# Search for a specified ionisation energy in films that contain sulfur

This section identifies which of 9 films that contain sulfur reaches an ionisation energy of 5.71 eV to within 0.03 eV. Each candidate is calculated in turn with PBEsol in GPAW 26.7.0. For each candidate, the band gap from earlier calculations is given below.

| candidate | crystal structure | film | band gap (eV) |
|---|---|---|---|
| Cd4Se3S(010) | Cm | 6.4 Å | 1.81 |
| Ir2SbAsS2(001) | P2_1 | 11.8 Å | 0.39 |
| Mg3HgTe3S(11-20) | P3m1 | 8.9 Å | 1.74 |
| Na2SO4(001) | Fddd | 9.3 Å | 4.87 |
| Zn3SeS2(010) | Imm2 | 5.8 Å | 1.95 |
| NaInS2(11-20) | R-3m | 7.6 Å | 2.27 |
| ZnCd3Se2S2(010) | Cm | 4.1 Å | 2.37 |
| Cd2SeS(110) | P4/mmm | 5.5 Å | 0.64 |
| KInS2(110) | I-42d | 10.1 Å | 2.15 |

For films that contain sulfur, earlier results indicate that the ionisation energy is mostly higher where the band gap is larger. This trend guides the search. We start with ZnCd3Se2S2(010), which gives 6.05 eV. Since the result exceeds the target, the next candidate has a smaller band gap. This is Mg3HgTe3S(11-20) (1.74 eV), which gives 5.50 eV. A straight line through the two most recent results meets the target at a band gap near 1.98 eV. The nearest remaining candidate, Zn3SeS2(010) with 1.95 eV, gives 5.69 eV. With a result matching 5.71 eV, this crystal is the one sought, identified after three runs.